The aim of this part of the work was to locate the strain along [001] under uniaxial stress for which the volume per atom of Si2GeO6 (C2) equals 12.97 Å³ within a tolerance of 0.01 Å³. The calculations were carried out with PBEsol in VASP. Since runs are possible only at -1.6, -0.8, 0, +0.8 and +1.6 %, the answer is restricted to these values.

The search started from +0.8 %, which gives a value of 13.14 Å³. It is known that stretching a crystal usually gives it more volume. As the current result was too high, this pointed to −0.8 % as the next setting, and the run there gave 13.02 Å³.

From a linear estimate through the previous two runs, the target should lie at about −1.47 %. The closest setting that can be used is −1.6 %, and it gives 12.97 Å³. This value lies within the tolerance, so the search was complete after three runs.